Which pressure gives Mo3Ge (Pm-3n) a volume per atom of 15.01 Å³, within 0.02 Å³? To find out, we ran MACE-MPA-0 calculations in MACE at several settings. Only the settings 0, 1.5, 3, 4.5 and 6 GPa were available for the runs.

The initial setting is 0 GPa, and it gives 15.32 Å³. Because pressure lowers the volume per atom, a result that is too high tells us which side of the range to try next. We therefore choose 3 GPa and obtain 15.16 Å³. Based on a linear estimate through the last two runs, the target should lie at about 5.8 GPa. At 6 GPa, the nearest available setting, the result is 15.00 Å³. The result is close enough to the target of 15.01 Å³, and the search stops after three runs.

For reference, every run from the preceding steps is collected here in chronological order.

| pressure (GPa) | volume per atom (Å³) |
|---|---|
| 0 | 15.32 |
| 3 | 15.16 |
| 6 | 15.00 |